### A crystal with a chosen volume per atom among crystals of space group Im-3m

We look for a crystal among 12 crystals of space group Im-3m with a volume per atom of 19.7 Å³. A result within 0.5 Å³ counts. Each candidate is calculated on its own with PET-OMat-S in UPET.

We already know the mean atomic mass for all candidates. The table shows these values.

\begin{tabular}{lr}
\hline
candidate & mean atomic mass (u) \\
\hline
Al4CoNi3 & 42.87 \\
La3YTi4O12 & 44.45 \\
Mn3Ni5 & 57.28 \\
Ag4Pt & 125.31 \\
Cs4CdPb3Br12 & 111.22 \\
TaAg4W3 & 145.49 \\
LiZn3Ag4 & 79.32 \\
Y3ScAu4 & 137.44 \\
Al4Co3Rh & 48.45 \\
V3Mo5 & 79.07 \\
Ga7Pd3 & 80.73 \\
MnIn4 & 102.84 \\
\hline
\end{tabular}

Among crystals of space group Im-3m, a higher mean atomic mass mostly goes with a larger volume per atom. This is known from earlier results. It guided my choice.

1. For V3Mo5, the first candidate, we get 14.8 Å³.
2. The value is too low, so the next crystal needs a higher mean atomic mass. We try MnIn4 (102.84 u) and get 23.7 Å³.
3. Fitting a straight line to the last two results, we expect the target at a mean atomic mass of about 92.16 u. The best match left is Ga7Pd3, with 80.73 u. This gives 17.8 Å³.

The search ends here without a match. From the results so far and the search rule, the wanted crystal should have a mean atomic mass between 80.73 u and 102.84 u. None of the untried candidates has a mean atomic mass in this range. The closest result was that of Ga7Pd3, with 17.8 Å³.